The aim is to find the biaxial strain in the (001) plane at which BaNaZrBiO6 (F-43m) reaches a strain normal to the plane of 0.635 %, to within 0.100 %. We use PBE calculations, run in GPAW. The settings we can compute are limited to -2.4, -1.2, +1.2 and +2.4 %.

Our first run is at +1.2 % and gives -0.526 %. With the value too low at this point, the physics helps: a crystal that is stretched in a plane usually gets thinner across it. Following that, the next setting is -2.4 %, which gave 1.204 %. A linear estimate based on the last two runs gives about -1.2 %. The closest available choice is -1.2 %, which yields 0.578 %. That falls within the tolerance, which finishes the search after three runs.